**Search among crystals that contain lanthanum for a target formation energy**

A formation energy of −1.414 eV/atom, within 0.100 eV/atom, is the target of this search among 13 crystals that contain lanthanum. For each candidate, the formation energy is obtained from a separate PBE calculation in CP2K 2026.2.

Before the search, the mean atomic mass of each candidate is already available, as shown in the following table.

```
candidate   structure  mean atomic mass (u)
LaYPt4Si4        P4mm                   112
La10Si3Ge3      P-62m                   106
Na2La2Sb2O       Imm2                    83
LaNi2GeSn        I4mm                    90
LaLuAl2O6        Imm2                    46
La2Al3BiO9       Cmmm                    47
LaNiSi         I4_1md                    75
La2LuYO6       P2_1/c                    64
NaLaO2       I4_1/amd                    48
LaTiSO2        P4/mmm                    50
La2LuInO6          R3                    66
LaPO4        I4_1/amd                    39
La2YS3           Immm                    77
```

Candidates are selected using a trend found in earlier results for crystals that contain lanthanum: those with a higher mean atomic mass mostly have a higher formation energy.

A first calculation is made for LaPO4, yielding −2.913 eV/atom. This result is below the target, so a crystal with a higher mean atomic mass is taken next: La2YS3, whose mean atomic mass is 77 u. It gives −2.115 eV/atom. From the last two results, a linear estimate points to a mean atomic mass of roughly 110 u. Among those left, LaYPt4Si4 is closest with 112 u. It returns −1.084 eV/atom. Drawing a straight line through the last two points, the target should sit near a mean atomic mass of 101 u. La10Si3Ge3 is nearest among those left, with 106 u, and comes out at −0.608 eV/atom. Contrary to expectation, La10Si3Ge3 gives a value further from the target. This indicates that the mean atomic mass is not all that counts, and further candidates are considered. A lower mean atomic mass is sought in the next candidate because the last result lies above the target. This leads to LaNi2GeSn, with 90 u, which gives −0.531 eV/atom. The result for LaNi2GeSn moved away from the target, contrary to the rule of thumb, which shows that the mean atomic mass is not the only factor. The search is continued. A lower mean atomic mass is sought in the next candidate because the last result lies above the target. This leads to Na2La2Sb2O, with 83 u, which gives −1.377 eV/atom. The target is thereby met within the tolerance, and this crystal is taken as the one looked for.